## Finding the share of W replaced by Ti at which W (Pm-3n) reaches a set density of states near the Fermi level

Target: a density of states near the Fermi level of 0.43 states/eV per atom for W (Pm-3n), with a tolerance of 0.01 states/eV per atom. The setting to vary is the share of W replaced by Ti, and the calculations use PBEsol in SIESTA 5.4.2. Structural relaxation was done beforehand, with r2SCAN. Only the settings 0, 3.12, 6.25 and 12.5 % are available, so the search is limited to these values.

First setting: 12.5 %. Result: 0.66 states/eV per atom. The value from the first run, made at the extreme setting, is too high. With only one direction left, we take 3.12 % next. The result is 0.45 states/eV per atom. The last step went the right way but not far enough, so we go further, to 0 %. It gives 0.43 states/eV per atom. That is within the tolerance, and the search ends after three runs.